### Screening crystals that contain manganese for a target maximum zone-centre phonon frequency without LO shift

Which of 8 crystals that contain manganese has a maximum zone-centre phonon frequency without LO shift of 247.13 cm⁻¹, within 4.00 cm⁻¹? This was determined by calculating the maximum zone-centre phonon frequency without LO shift of one candidate at a time in VASP 6.6.1 with PBE.

Already known for each candidate is the mean atomic mass, as listed here:

| candidate | mean atomic mass (u) |
|---|---|
| MnGaNi2 (Heusler) | 60.5 |
| MnSe (rock salt) | 67.0 |
| MnTlNi2 (Heusler) | 94.2 |
| MnInNi2 (Heusler) | 71.8 |
| LiMn2CuO4 (P-1) | 30.5 |
| Mg7Mn (Fm-3m) | 28.1 |
| MnAlInCu (P4mm) | 65.1 |
| MgMnSe2 (P-3m1) | 59.3 |

The choice was guided by a trend seen in earlier results for crystals that contain manganese: a higher mean atomic mass mostly comes with a lower maximum zone-centre phonon frequency without LO shift.

The first candidate is MnInNi2, for which a maximum zone-centre phonon frequency without LO shift of 215.57 cm⁻¹ is obtained.

Too low a value is obtained, so the search moves to a lower mean atomic mass. MnSe, at 67.0 u, gives 157.33 cm⁻¹.

The result for MnSe moved away from the target, against the rule of thumb, so mean atomic mass is evidently not all that matters. The search is continued. As the result is below the target, MgMnSe2 was chosen next for its lower mean atomic mass (59.3 u). This gives 285.72 cm⁻¹.

A straight line through the last two results puts the target at a mean atomic mass of about 61.6 u. Of the remaining candidates, MnGaNi2 comes nearest (60.5 u), and it gives 245.57 cm⁻¹.

The search therefore stops here, since this is the crystal that was sought.